The question here is at which biaxial strain in the (0001) plane the density of SiO2 (P3_121) reaches 2.63 g/cm³, within 0.01 g/cm³. We answer it with PBE calculations in CP2K. The calculations are restricted to the following settings: -2.4, -1.2, 0, +1.2 and +2.4 %.

Starting at 0 %, we obtain 2.56 g/cm³. Because stretching a crystal usually lowers its density, a result that is too low tells us which side of the range to try next. We therefore choose -1.2 % and obtain 2.61 g/cm³. The last step went the right way but not far enough, so the next run is at -2.4 %, further on. It gives 2.67 g/cm³. No setting among those available is within the tolerance. The results for the neighbouring settings -2.4 % and -1.2 % enclose the target of 2.63 g/cm³, and the nearer one is -1.2 % with 2.61 g/cm³. If the result varies linearly between them, the target corresponds to about -1.6 %.